# Finding the biaxial strain in the plane normal to [001] that gives GaS (P6_3/mmc) the wanted minimum direct gap

Which biaxial strain in the plane normal to [001] gives GaS (P6_3/mmc) a minimum direct gap of 2.26 eV, within 0.06 eV? Calculations with PBEsol in the unnamed code will tell us. Before guessing, remember that the setting can only be -2.89, -2.05, 0 and +2.31 %, because those are the runs we are able to do.

At -2.89 %, the first calculation comes out at 2.44 eV. Look at where we started: an end of the range, and the value was already too high. Only one direction is left, so we go to -2.05 %, which gives 2.24 eV. Close enough to 2.26 eV, and the search ends after two runs. Between the runs, an interpolation puts exactly 2.26 eV at about -2.134 %.